# Screening crystals that contain indium for a chosen band gap

Goal: among 11 crystals that contain indium, a crystal with a band gap of 0.669 eV (within 0.080 eV). Each candidate was run singly with PBEsol in VASP. The crystal structures had been relaxed with PBE before these calculations. The mean atomic mass of each candidate was already known:

| candidate | mean atomic mass (u) |
|---|---|
| In2Te2S (Cm) | 103.38 |
| InCu (P4/mmm) | 89.18 |
| Zn2GaIn3O8 (Cm) | 48.07 |
| AlInAsP (R3m) | 61.92 |
| In3O4 (Fd-3m) | 58.35 |
| YIn2N3 (Immm) | 60.09 |
| Y2Sc3AlIn2N8 (Pmm2) | 42.58 |
| AlInO3 (R-3c) | 37.96 |
| ScGaIn2O6 (R3) | 44.03 |
| GaInB2N4 (P3m1) | 32.77 |
| AlIn4B3Sb4As4 (Imm2) | 81.59 |

Earlier results for crystals that contain indium showed that those with a higher mean atomic mass mostly had a smaller band gap. This guided the choice of candidates.

A first calculation on AlInAsP gave a band gap of 0.564 eV.

Since the value was too low, the next candidate needed a lower mean atomic mass. In3O4, at 58.35 u, was run and gave 0.000 eV.

Contrary to the guide, In3O4 gave a result further from the target, which showed that the mean atomic mass was not all that counted. Search continued. Result too low. Moved to a lower mean atomic mass with AlInO3 (37.96 u): 1.932 eV.

Fitting a straight line to the last two results pointed to a mean atomic mass of about 51.29 u. Next was Zn2GaIn3O8, with 48.07 u, the nearest available. Result: 0.708 eV.

That matched the target of 0.669 eV within the tolerance, and the search among crystals stopped here.